### Searching crystals that contain fluorine for a wanted minimum direct gap

Using VASP with G0W0@PBE, we calculate the minimum direct gap of 11 crystals that contain fluorine one at a time until one comes within 0.3 eV of 10.3 eV. The geometries were taken from an earlier relaxation carried out with LDA. For guidance, the table below gives the known mean atomic mass of every candidate.

| candidate | mean atomic mass (u) |
|---|---|
| H4NF (P6_3mc) | 6.17 |
| Cs2NaYF6 (Fm-3m) | 49.17 |
| CsGaF4 (I-4m2) | 46.44 |
| CdF2 (fluorite) | 50.14 |
| NaBr2F (P4/mmm) | 50.45 |
| KHF2 (I4/mcm) | 19.53 |
| NaBiF4 (R-3m) | 51.33 |
| BaCdAsF (P4/nmm) | 85.92 |
| NaF (P6_3/mmc) | 20.99 |
| Cs2YAgF6 (Fm-3m) | 57.66 |
| SnF2 (fluorite) | 52.24 |

Looking at earlier results for crystals that contain fluorine, a higher mean atomic mass usually comes with a smaller minimum direct gap. The search makes use of this.

First up is Cs2YAgF6, which gives 6.6 eV. Too low, so a lower mean atomic mass is called for. The next choice is NaF, at 20.99 u, and it yields 10.1 eV. This crystal fits the target of 10.3 eV, which ends the search.